Calculations with r2SCAN in the unnamed code, one candidate at a time, should find which of 11 crystals that contain aluminium has a band gap of 1.2 eV within 0.1 eV.

Earlier calculations give the formation energy of each candidate, as the following table lists.

```
candidate	formation energy (eV/atom)
LaAl2Ge2 (P-3m1)	-0.553
AlInCd2O5 (P6_3/mmc)	-1.889
ScAlGa6N8 (C2/m)	-0.559
NbAlC2 (P-6m2)	0.034
Ba10Al10InSn (Pmm2)	-0.399
Y2AlN3 (C2/m)	-1.477
TaAlO4 (Pnc2)	-3.169
Al3In3Sb2AsP3 (Aem2)	-0.406
Al2In3As5 (Imm2)	-0.480
TiNbAlW (P4mm)	-0.253
Al6Cu (R-3)	-0.019
```

Earlier results for crystals that contain aluminium show that those with a higher formation energy mostly have a smaller band gap, and this guides the choice of the next candidate. We begin with TaAlO4 and obtain 4.1 eV. Since the value is too high, we choose ScAlGa6N8, with a higher formation energy of −0.559 eV/atom. The calculation gives 1.2 eV. The crystal thus fulfils the condition, and the search ends after two runs.